My aim was a crystal with an effective electron mass of 0.270 mₑ, within 0.020 mₑ, chosen from 15 crystals that contain lithium. I calculated each candidate's effective electron mass in turn with PBEsol in VASP.

Here is the band gap of each candidate, as found in earlier calculations.

| candidate | structure | band gap (eV) |
|---|---|---|
| Li4Sn2SO5 | Cm | 2.0 |
| Na2LiF3 | Immm | 6.6 |
| Na7LiO4 | C2/m | 1.3 |
| LiAlO2 | Pna2_1 | 4.9 |
| Li18SbAs5 | P-62m | 0.5 |
| Li2Ag2BrCl3 | R3m | 2.3 |
| LiYO2 | I4_1/amd | 4.3 |
| Li4SiGeS6 | P1 | 2.6 |
| K4LiF5 | R-3m | 6.1 |
| LiZnN | P2_1/c | 0.4 |
| Li4SeS3 | P3m1 | 0.6 |
| NaLiAl2Se4 | C222_1 | 2.5 |
| Cs3RbLi2In2Br12 | R3m | 2.2 |
| LiAgCO3 | Cc | 2.1 |
| Li2LuYF8 | I-4 | 7.3 |

To pick the next candidate, I leaned on a pattern seen in earlier results for crystals that contain lithium: where the band gap is larger, the effective electron mass is mostly larger as well.

1. First up is Na7LiO4, with an effective electron mass of 0.317 mₑ.
2. That is too high, so next comes a crystal with a smaller band gap: Li4SeS3, with 0.6 eV. It gives 0.435 mₑ.
3. With Li4SeS3, the value went the wrong way despite the rule of thumb. Clearly the band gap is not the whole story, and the search continues. Since the value is too high, I chose LiZnN, with a band gap of 0.4 eV, which is smaller. The result is 0.138 mₑ.
4. The result is below the target, so I picked Li18SbAs5, whose band gap is larger at 0.5 eV. It gives 0.277 mₑ.

At 0.277 mₑ, Li18SbAs5 hits the target. I needed four runs to get there.